This section searches 10 crystals that contain mercury for a longitudinal speed of sound of 4.51 km/s within 0.03 km/s. Each candidate is calculated in turn with Stillinger-Weber in LAMMPS. Earlier calculations give the volume per atom of each candidate, as the following table lists.

| candidate | structure | volume per atom (Å³) |
|---|---|---|
| Zn4HgS5 | I-4m2 | 20.78 |
| ZnCd2HgSe3S | Pm | 25.74 |
| Hg4TeS3 | P-4m2 | 26.99 |
| Cd4HgTe4S | Imm2 | 31.89 |
| Cd5Hg2Te6Se | Imm2 | 32.94 |
| Cd2HgSeS2 | Imm2 | 25.87 |
| Zn2Hg3Se2S3 | R3m | 24.23 |
| ZnHg4S5 | I-4m2 | 23.95 |
| Zn2Hg2Te3S | Pm | 28.27 |
| ZnHg3Se4 | P-43m | 26.73 |

For crystals that contain mercury, earlier results link a larger volume per atom to a mostly lower longitudinal speed of sound, and the search relies on this link.

We calculate Cd4HgTe4S first and obtain 3.45 km/s. We continue with ZnHg4S5, whose volume per atom is smaller at 23.95 Å³, because the last result is too low. This yields 3.77 km/s. To bring the result up, we take a crystal with a smaller volume per atom, namely Zn4HgS5 at 20.78 Å³. Its result is 4.53 km/s. The result matches the target within the tolerance, which identifies this crystal as the one sought.